A net spin moment per atom of 1.13 μB, within 0.04 μB, is sought among 9 crystals of four elements. The net spin moment per atom of each candidate is obtained separately from a PBE calculation in SIESTA 5.4.2.

The table below lists the density of states near the Fermi level for each candidate, taken from earlier calculations.

| candidate | structure | DOS within 0.2 eV of the Fermi level (states/eV per atom) |
|---|---|---|
| ScRu2BiO6 | R3 | 0.55 |
| Al3CoCuRu | Amm2 | 0.44 |
| Al2AgPtRu2 | P4mm | 0.47 |
| Rb2KVF6 | Fm-3m | 0.76 |
| Sr2IrSnO6 | P4/mmm | 0.41 |
| Cd2FeAgTe4 | Cm | 0.54 |
| Sr2HfRuO6 | C2/m | 0.28 |
| FeAgSeO | R3m | 0.80 |
| Fe4Co2NiPt | C2/m | 0.87 |

Earlier results for crystals of four elements show that those with a higher density of states near the Fermi level mostly have a larger net spin moment per atom, and this guides the choice of candidates.

1. The search opens with Cd2FeAgTe4, for which the result is 0.53 μB.
2. The value is too low, which points to a higher density of states near the Fermi level. The next choice, FeAgSeO at 0.80 states/eV per atom, yields 1.01 μB.
3. The last two results, taken on a straight line, point to a density of states near the Fermi level of about 0.86 states/eV per atom, so Fe4Co2NiPt is chosen, whose density of states near the Fermi level of 0.87 states/eV per atom is closest among those left. It gives 1.87 μB.

After three runs, the closest result remains that of FeAgSeO, at 1.01 μB. The search rule and the values obtained so far indicate that the wanted crystal has a density of states near the Fermi level between 0.80 states/eV per atom and 0.87 states/eV per atom, and as no untried candidate lies in that range, the search ends without a match.